Looking for the right effective hole mass among crystals of space group I4/mmm that contain oxygen

Using PBEsol in VASP, we look for a crystal with an effective hole mass of 1.47 mₑ, within 0.04 mₑ, among 10 crystals of space group I4/mmm that contain oxygen. The candidates are calculated one by one. Earlier calculations give the band gap of each candidate, listed in the table below.

| candidate | band gap (eV) |
|---|---|
| Sr2HfO4 | 3.614 |
| Mg3Sn2O5 | 0.989 |
| Sr8Sb4H2O | 0.944 |
| Sr3Zr2O7 | 3.166 |
| Ca4Sb2O | 0.801 |
| SrLi2Ta2O7 | 2.116 |
| Sr3SeO2 | 2.106 |
| Li2Ta2PbO7 | 2.201 |
| Sr2Ca2As2O | 1.135 |
| Li2PbSb2O7 | 0.497 |

For crystals of space group I4/mmm that contain oxygen, a larger band gap mostly goes with a larger effective hole mass, according to earlier results. This helps us decide which candidate to try.

For Sr3Zr2O7, our first candidate, the calculation gives 1.37 mₑ. The result is below the target. We therefore pick a crystal with a larger band gap, Sr2HfO4 (3.614 eV), and get 1.46 mₑ. That meets the target of 1.47 mₑ within the tolerance, so this is the crystal we wanted.